**Selecting a crystal from crystals of four elements by its Debye temperature**

Which of 10 crystals of four elements has a Debye temperature of 545.6 K, to within 20.0 K? To answer this, the Debye temperature is calculated candidate by candidate with PBEsol, using GPAW.

For each candidate, the mean nearest-neighbour distance is already known from previous calculations, as the table shows.

```
candidate              mean nearest-neighbour distance (Å)
AlGaBiAs (I2_12_12_1)                               2.5414
K4CdAsP (R3m)                                       2.9223
AlCd2AgTe4 (I-42m)                                  2.6895
Sr3HfTi2O9 (P-3m1)                                  2.1181
TiAlFeCo (F-43m)                                    2.4899
Al2In2SeS3 (Pm)                                     2.4390
Hf2SiGeO8 (I-4)                                     1.7969
LuTa2AlO8 (Immm)                                    1.9634
HfMo2SiC4 (P3m1)                                    2.0005
BaZr2SnO6 (Pmm2)                                    2.1468
```

The choice of candidate follows a trend seen in earlier results for crystals of four elements: where the mean nearest-neighbour distance is larger, the Debye temperature is mostly lower. We begin with LuTa2AlO8, and the calculation gives 493.1 K. Since the result lies below the target, we turn to a crystal with a smaller mean nearest-neighbour distance, namely Hf2SiGeO8 at 1.7969 Å. It gives 545.4 K. This lies within the tolerance around the target of 545.6 K, so this crystal is the one sought, found after two runs.